Which biaxial strain in its plane brings the electron affinity of HfPt3Se8 (single layer) to 4.718 eV, within 0.006 eV? PBE calculations in CP2K are made at several settings to find out. Runs are available only at 0, +0.8, +1.6 and +2.4 %.

The first run, at 0 %, gives 4.680 eV. With the extreme setting, the first result was too low. The search therefore continued on the one remaining side with +1.6 %, which gave 4.761 eV. A linear estimate from the last two results puts the target near +0.75 %. The closest setting is +0.8 %, which gives 4.719 eV. This meets the target of 4.718 eV within the tolerance, and the search stops after three runs.